Among 10 crystals of space group Pm, a crystal with a formation energy of −0.347 eV/atom, to within 0.050 eV/atom, was sought. Candidates were calculated one after another with PBEsol, using VASP 6.6.1. The following table records the mean nearest-neighbour distance of the candidates, taken from calculations made earlier.

```json
[
  {"candidate": "ZrTa3Si4", "mean nearest-neighbour distance (Å)": 2.5152},
  {"candidate": "MgZn5Cd2O8", "mean nearest-neighbour distance (Å)": 1.9911},
  {"candidate": "Co2NiPdGe4", "mean nearest-neighbour distance (Å)": 2.3422},
  {"candidate": "Ta2NbVO8", "mean nearest-neighbour distance (Å)": 1.9638},
  {"candidate": "TiAl3N4", "mean nearest-neighbour distance (Å)": 1.9017},
  {"candidate": "Ag6AsPS8", "mean nearest-neighbour distance (Å)": 2.2652},
  {"candidate": "NaAuH2O2", "mean nearest-neighbour distance (Å)": 1.4458},
  {"candidate": "NbZn2BiN4", "mean nearest-neighbour distance (Å)": 2.0026},
  {"candidate": "SnPb3Te2Se2", "mean nearest-neighbour distance (Å)": 3.0052},
  {"candidate": "Si6GeSn4C", "mean nearest-neighbour distance (Å)": 2.3035}
]
```

For crystals of space group Pm, previous results indicated that the mean nearest-neighbour distance and the formation energy mostly rose together, those with a larger mean nearest-neighbour distance having a higher formation energy. This informed the selection. The first candidate was NaAuH2O2, whose formation energy came out as −0.702 eV/atom. Being too low, the result led to the choice of TiAl3N4, a crystal with a larger mean nearest-neighbour distance of 1.9017 Å, which yielded −1.375 eV/atom. Against the expected tendency, TiAl3N4 gave a value further from the target, so the mean nearest-neighbour distance could not account for everything. As the value fell short of the target, the next candidate was Co2NiPdGe4, whose mean nearest-neighbour distance was larger at 2.3422 Å. The result was −0.371 eV/atom. This crystal matched the target of −0.347 eV/atom, and the search ended after three runs.